## GaAlAs2 (P3m1): setting the lattice parameter c by varying the share of Al replaced by Sc

The question is at which share of Al replaced by Sc the lattice parameter c of GaAlAs2 (P3m1) reaches 6.835 Å, within 0.040 Å. This is answered by calculations with PBEsol in the unnamed plane-wave code. It should be kept in mind that calculations are possible at 0, 33.3, 66.7 and 100 % and at no other settings.

At 66.7 %, a value of 6.749 Å is obtained.

Too low a value is obtained. To find the direction, a further run was made at 0 %, with a result of 6.579 Å.

The last step went the wrong way, so 100 %, on the other side, is tried next. It gives 6.935 Å.

The search ends without a match. The settings 66.7 % and 100 % are neighbours and bracket the target of 6.835 Å, yet both results lie outside the tolerance. 66.7 % comes closest, giving 6.749 Å, and linear interpolation places the target at about 82 %.